This search concerned the biaxial strain in the (100) plane needed for Sr2TiRuO6 (P4/mmm) to reach a mean nearest-neighbour distance of 2.0961 Å, within 0.0030 Å. The mean nearest-neighbour distance was calculated with r2SCAN, using VASP 6.6.1. Runs were possible at -2.4, -1.2, 0, +1.2 and +2.4 % and at no intermediate or further settings.

The first run, at 0 %, gave 2.1143 Å. At this stage the result was too high. It is known that stretching a crystal usually moves its atoms apart, so the search moved to −2.4 %. There the value was 2.0781 Å.

A linear estimate from the last two runs put the target at about −1.2 %, so the next run was made at the nearest available setting, −1.2 %. It gave 2.0962 Å. This met the target within the tolerance, which concluded the search.